## WSi2 (I4/mmm): adjusting share of Si replaced by Bi to reach a wanted lattice parameter a

At what share of Si replaced by Bi does the lattice parameter a of WSi2 (I4/mmm) come to 3.24 Å, within 0.01 Å? Calculations with PBEsol in VASP 6.6.1 will settle this. The calculations are limited to a fixed set of settings, namely 0, 5.56, 10 and 25 %, and no values in between are available.

At 25 %, the starting point, the result is 3.33 Å. With the first run at one end of the range and its value too high, there is only one direction left to search. 10 % comes next and yields 3.27 Å. Treating the last two runs as lying on a straight line, the target falls at about 2.5 %. At 0 %, the nearest available setting, we find 3.20 Å. From a linear estimate based on the last two runs, the target should lie near 5.7 %. The run at 5.56 %, as close as the settings allow, gives 3.24 Å. This result is within the tolerance, so the search is finished.